The density of CdPbSe2 (R3m) as a function of pressure

At what pressure is the density of CdPbSe2 (R3m) equal to 6.234 g/cm³, within 0.030 g/cm³? We settle this with PBEsol calculations in Quantum ESPRESSO. Keep in mind that the runs are limited to 0, 1, 2 and 4 GPa.

We start at 0 GPa and get 6.026 g/cm³. So far the result is too low. We know that pressure raises the density. That points us to 2 GPa, and this run gives 6.328 g/cm³. A straight line through the last two runs reaches the target at about 1.4 GPa. The nearest available setting is 1 GPa, and it gives 6.181 g/cm³. So the search ends without a match. Between 1 GPa and 2 GPa the result crosses 6.234 g/cm³, yet both results miss the tolerance. We report 1 GPa, which gives 6.181 g/cm³, as the closest. A linear estimate puts the target at about 1.4 GPa.